# Finding the biaxial strain in the (100) plane that gives GaInAsP (Pm) a chosen mean nearest-neighbour distance

The question is which biaxial strain in the (100) plane gives GaInAsP (Pm) a mean nearest-neighbour distance of 2.4262 Å, with a tolerance of 0.0030 Å. Runs with PBEsol in VASP settle it. The setting must come from the list -3, -1.5, 0, +1.5 and +3 %, as these are the only values at which a run is possible.

A first calculation at 0 % returns 2.4446 Å. So far the value is too high. Given that stretching a crystal usually moves its atoms apart, the search turns to -1.5 %, where the calculation yields 2.4253 Å. Here the result reaches the target of 2.4262 Å within the tolerance, and the search ends.